Which shear strain between [11-20] and [1-100] brings SiGe3 (R-3m) to the target mean nearest-neighbour distance?

Using GFN1-xTB in tblite 0.8.0, we look for the shear strain between [11-20] and [1-100] at which SiGe3 (R-3m) has a mean nearest-neighbour distance of 2.4799 Å, give or take 0.0008 Å. Calculations are only available at the following settings: 0, +1.5, +3 and +4.5 %.

At +4.5 %, the first run gives 2.4636 Å.

A first run at the outermost setting gave a value that was too low. The only way to go from there is toward the other end, so we tried +1.5 % next and got 2.4733 Å.

Following a straight line through the last two runs, the target falls at about -0.5 %. So the next run is at 0 %, the nearest available setting, giving 2.4794 Å.

This is close enough to the target of 2.4799 Å, and the search ends after three runs.